Calculations with PET-OMat-S in UPET are used to find the strain along [0001] under uniaxial stress at which Ga2InP3 (P3m1) attains a volume per atom of 22.578 Å³, to within 0.020 Å³. Calculations are available only at the settings -3, -2, -1 and 0 %.

The opening run is made at 0 % and gives 22.696 Å³. It is known that stretching a crystal usually gives it more volume. As the result so far is too high, the search moves to -2 %, where the value is 22.445 Å³.

Following a straight line through the two latest results leads to about -0.9 %. The nearest setting, -1 %, produces 22.569 Å³. The result therefore matches the target of 22.578 Å³ within the tolerance, and no further runs are needed.